We look for an electron affinity of 4.257 eV, within 0.080 eV, among 11 films that contain magnesium. Each candidate is calculated separately. The method is r2SCAN+rVV10, the program VASP. We did not relax the structures again. They had been relaxed with r2SCAN before. The table shows the band gap for each candidate. These values come from earlier calculations.

| candidate | crystal structure | film | band gap (eV) |
|---|---|---|---|
| MgSiN2(11-20) | R-3m | 8.5 Å | 2.87 |
| MgTe(11-20) | wurtzite | 13.7 Å | 3.23 |
| MgSiO3(11-20) | R3c | 7.3 Å | 4.29 |
| MgBeHgS3(11-20) | P3m1 | 5.8 Å | 2.45 |
| MgCdSe2(11-20) | R3m | 10.8 Å | 2.31 |
| MgCd2C3N6(010) | C2/m | 15.5 Å | 2.57 |
| MgHf2O5(001) | Cmcm | 10.4 Å | 4.10 |
| Mg4PBr5(10-10) | P-62m | 6.8 Å | 3.09 |
| MgSe(11-20) | – | 8 Å, Se at the surface | 3.47 |
| Mg2SeS(110) | P4/mmm | 13.3 Å | 2.89 |
| MgSiAs2(110) | I-42d | 10.5 Å | 1.15 |

We choose the next candidate with a rule from earlier results. For films that contain magnesium, the electron affinity is mostly smaller when the band gap is larger. We begin with MgCdSe2(11-20) and obtain 3.898 eV. Too low. We need a smaller band gap, so we take MgSiAs2(110) (1.15 eV). It gives 4.266 eV. With this crystal the search is complete.